# Finding the strain along [001] under uniaxial stress that gives LaMnGe (P4/nmm) a target mean nearest-neighbour distance

At which strain along [001] under uniaxial stress does the mean nearest-neighbour distance of LaMnGe (P4/nmm) reach 2.626 Å, within 0.001 Å? We answer this with LDA calculations in the unnamed code. Our choice is restricted to -2, -1, 0, +1 and +2 %, because these are the only settings at which a run can be done.

The first run, at 0 %, gives 2.620 Å.

The current value is too low, and since stretching a crystal usually moves its atoms apart, we choose +1 % for the next run. It yields 2.626 Å. This is close enough to 2.626 Å, so the search is complete after two runs.